**The isotropic strain that gives GaN (zinc blende) a chosen shortest interatomic distance**

This entry finds the isotropic strain at which the shortest interatomic distance of GaN (zinc blende) reaches 2.006 Å, within 0.003 Å. Calculations with r2SCAN in the unnamed plane-wave code supply each value. Only the settings 0, +0.5, +1, +1.5, +2, +2.5 and +3 % are available for this search.

Starting at 0 %, the calculation gives 1.948 Å. The current value is too low. It is known that stretching the lattice lengthens the bonds. This points the search to +1.5 %, and the run there gives 1.977 Å. By a linear estimate from the last two runs, the target lies at about +3.00 %. At the nearest setting, +3 %, the result is 2.006 Å. This result is close enough to 2.006 Å, and the search ends after three runs.